Among 8 crystals that contain lanthanum, I looked for one with a volume per atom of 27.4 Å³, within 0.6 Å³, calculating one at a time with PBE in VASP. Here are the known values of the mean atomic mass for all the candidates.

```
candidate          mean atomic mass (u)
RbLaZrHfO6 (Amm2)                    59
LaYCl6 (P-3)                         55
LaBe2N2Cl (P-6m2)                    37
LaScAl2O6 (Imm2)                     33
LaIn2Sn (P4/mmm)                    122
LaMn9P4 (I4/mcm)                     54
La2YScO6 (P-3m1)                     51
La4Si3O12 (R-3)                      44
```

For crystals that contain lanthanum, previous results suggest that the mean atomic mass and the volume per atom mostly rise together. Candidates with a higher mean atomic mass should therefore have a larger volume per atom, and I chose on that basis. I started with RbLaZrHfO6, which gave 14.5 Å³. Since the result was too low, I moved to a crystal with a higher mean atomic mass, LaIn2Sn (122 u), and got 27.7 Å³. That matches the target of 27.4 Å³, so the search among the crystals ended here after two runs.